Here the task was to find, among 15 crystals of space group P3m1, a crystal with a maximum zone-centre phonon frequency without LO shift of 848.58 cm⁻¹ (tolerance 20.00 cm⁻¹). We worked through them one by one with PET-MAD-S 1.6 calculations in UPET.

Earlier calculations had already given us the mean nearest-neighbour distance of all the candidates. They are listed here.

\begin{tabular}{lr}
\hline
candidate & mean nearest-neighbour distance (Å) \\
\hline
HfNb2Mo3N6 & 2.205 \\
Ga3SbPN & 2.208 \\
MgZnHgTe3 & 2.735 \\
NbVCO & 2.118 \\
MoSi3C4 & 1.899 \\
TaVC & 2.087 \\
Zn5Cd3S8 & 2.375 \\
GaInAs2 & 2.520 \\
Al3CuPt & 2.478 \\
Pt7Si2Ge2 & 2.463 \\
CaZn2Cd3S6 & 2.453 \\
Al6PN5 & 1.922 \\
CuAuSnSb & 2.696 \\
Be2Cd2HgSe5 & 2.427 \\
MgZn2Cd3S6 & 2.422 \\
\hline
\end{tabular}

For crystals of space group P3m1, earlier results suggested that when the mean nearest-neighbour distance was larger, the maximum zone-centre phonon frequency without LO shift was mostly lower. That steered the choice.

The first candidate was Be2Cd2HgSe5, and its maximum zone-centre phonon frequency without LO shift came out as 547.05 cm⁻¹. To bring the value up, the next pick had a smaller mean nearest-neighbour distance. It was TaVC, whose mean nearest-neighbour distance was 2.087 Å, and the result was 656.81 cm⁻¹. That was too low, so the next crystal had a smaller mean nearest-neighbour distance. It was MoSi3C4, with 1.899 Å, and it gave 838.11 cm⁻¹. So this crystal was the one, and the search ended.